Finding the pressure that gives BaCaTi2O6 (Pm) a chosen lattice parameter c

For BaCaTi2O6 (Pm), we look for the pressure that gives a lattice parameter c of 5.551 Å (within 0.010 Å). Calculations with PW91 in SIESTA will tell us. We can only run the calculation at a fixed set of settings. These are 0, 4, 8 and 12 GPa.

First try: 12 GPa. This gives 5.506 Å.

So far the value is too low. Since pressure usually shortens the lattice parameters, the search moves to 4 GPa. That run gives 5.621 Å.

A linear estimate from the last two runs puts the target near 8.9 GPa. We take the closest setting we have, 8 GPa. The result is 5.555 Å.

That meets the tolerance. No further runs are needed.